The lattice parameter a of AlCo (CsCl type) as a function of the share of Co replaced by Ru

To find the share of Co replaced by Ru for which the lattice parameter a of AlCo (CsCl type) equals 2.883 Å within 0.002 Å, we run a series of rev-vdW-DF2 calculations in VASP. We can run calculations at 0, 6.25, 12.5 and 25 %, and at no other settings.

We start at 6.25 %, which gives 2.848 Å.
This is too low, and a single run does not show which way to go, so a second run follows at 0 %. It gives 2.836 Å.
A linear estimate through the two most recent results points to about 24.5 %. At 25 %, the nearest setting available, we get 2.883 Å.
That is within the tolerance, so the search stops here.